**Pressure as a control on the density of CaZn2Sb2 (P-3m1)**

This search targets a density of 5.837 g/cm³, within 0.030 g/cm³, for CaZn2Sb2 (P-3m1). The variable is the pressure, and PBEsol calculations in VASP supply each value. We restrict the runs to 0, 1.5, 3 and 6 GPa, and no intermediate settings are computed.

At 1.5 GPa, the first calculation yields 5.705 g/cm³.
The current result is too low, and pressure raises the density. The next run therefore uses 6 GPa and yields 6.117 g/cm³.
The linear estimate from the last two runs points to about 2.9 GPa. We run the nearest available setting, 3 GPa, and obtain 5.853 g/cm³.
With this result inside the tolerance, the search concludes.

The runs discussed above appear in order in the following table.

\begin{tabular}{lr}
\hline
pressure (GPa) & density (g/cm³) \\
\hline
1.5 & 5.705 \\
6 & 6.117 \\
3 & 5.853 \\
\hline
\end{tabular}